Our target is a minimum direct gap of 3.048 eV for ZrHfPb2O6 (Pmm2), within 0.020 eV, and the setting to vary is the biaxial strain in the (001) plane. Each run is an r2SCAN calculation in VASP. The calculations can only be run at a fixed set of settings, however: -2, -1, 0, +1 and +2 %.

A first calculation at 0 % comes out at 2.955 eV. The result lies below the target. To learn which way to move, we need a second point, so the next run is at −2 %. It comes out at 3.148 eV. A straight line through the last two runs reaches the target at about −1.0 %. The nearest available setting is −1 %, which gives 3.060 eV. That lies within the tolerance, and no further runs are needed.